**Picking a crystal by band gap from among films that contain mercury**

Our goal is to find, among 9 films that contain mercury, a crystal with a band gap of 1.34 eV, to within 0.05 eV. The band gap is calculated with PBEsol in VASP, one candidate at a time.

Earlier calculations give us the mean nearest-neighbour distance of every candidate, as listed here:

| candidate | crystal structure | film | mean nearest-neighbour distance (Å) |
|---|---|---|---|
| HgSn3(0001) | P6_3/mmc | 5.5 Å | 3.212 |
| HgZnTe2(11-20) | R3m | 8.9 Å | 2.645 |
| HgS(11-20) | wurtzite | 8.3 Å | 2.477 |
| YHg(110) | CsCl type | 13.0 Å | 3.130 |
| ZrHgS3(11-20) | R-3c | 13.2 Å | 2.417 |
| Hg2SeS(010) | Cm | 6.4 Å | 2.523 |
| Cd5HgTe3Se3(010) | Cm | 20.0 Å | 2.664 |
| Hg5Te4S(100) | Imm2 | 4.5 Å | 2.645 |
| MgHg2S3(11-20) | P3m1 | 8.2 Å | 2.442 |

Among films that contain mercury, earlier results show that a larger mean nearest-neighbour distance mostly comes with a smaller band gap. This guides which candidate we try next.

Starting with Hg2SeS(010), the band gap is 1.19 eV. With the value below the target, MgHg2S3(11-20) is tried next for its smaller mean nearest-neighbour distance of 2.442 Å. The result is 1.33 eV. That matches the target of 1.34 eV, and we can stop after two runs.